We look for the biaxial strain in the (001) plane that brings the volume per atom of GeO2 (rutile) to 9.31 Å³ (tolerance 0.02 Å³), calculating with rigid-ion Morse in LAMMPS 22 Jul 2025. Only a fixed set of settings can be run here: -0.8, 0, +0.8 and +1.6 %.

Run one is at 0 % and yields 9.40 Å³.
The value so far is too high. Since stretching a crystal usually gives it more volume, the next setting to try is -0.8 %. It gives 9.30 Å³.
That is within the tolerance, so the search stops here.
By interpolation between the runs, the exact target of 9.31 Å³ would lie at about -0.720 %.